Using VASP at the rev-vdW-DF2 level, we looked for a crystal among 8 crystals of space group R-3m whose basal-plane lattice thermal conductivity at 300 K is 25 W/(m K), within 1 W/(m K), one calculation at a time.

The mean atomic mass is already known for each candidate:

```
candidate  mean atomic mass (u)
MgTe                      75.95
BS                        21.44
CdBr2                     90.74
AlS                       29.52
ZnTe                      96.49
InS                       73.44
GaS                       50.89
BeTe                      68.31
```

Going by earlier results for crystals of space group R-3m, candidates with a higher mean atomic mass should mostly have a lower basal-plane lattice thermal conductivity at 300 K, so the choice is made on that basis. The search starts with AlS, giving 38 W/(m K). Too high. A higher mean atomic mass should help, so BeTe (68.31 u) comes next, giving 25 W/(m K). So this is the one, and the search is complete after two runs.